## Setting the mean nearest-neighbour distance of Al4GaIn3O12 (R3) by pressure

At which pressure does the mean nearest-neighbour distance of Al4GaIn3O12 (R3) reach 1.897 Å, within 0.003 Å? Calculations with PBEsol in Quantum ESPRESSO are used to find out. The available settings are limited to 0, 5, 10 and 20 GPa.

At 20 GPa, the first result is 1.871 Å. So far the result is too low, and pressure usually brings the atoms closer together. That points to 10 GPa, and the run there gives 1.895 Å. That falls within tolerance, which finishes the search in two runs.